At what strain along [010] under uniaxial stress does the uniaxial stress of NiPtSi2 (Pmn2_1) come to -2.2 GPa, within 0.4 GPa? I answered this with PET-OMAD-S calculations in UPET. It should be said that runs could only be carried out at -3, -1.5, +1.5 and +3 %, and no intermediate settings were considered.

A first run was made at -3 %, and the result is -4.9 GPa. It is known that more stretching needs more tensile stress. As the result up to this point was too low, this pointed towards -1.5 %, which gave -2.4 GPa. The result is within the tolerance of the target, so the search finished after two runs.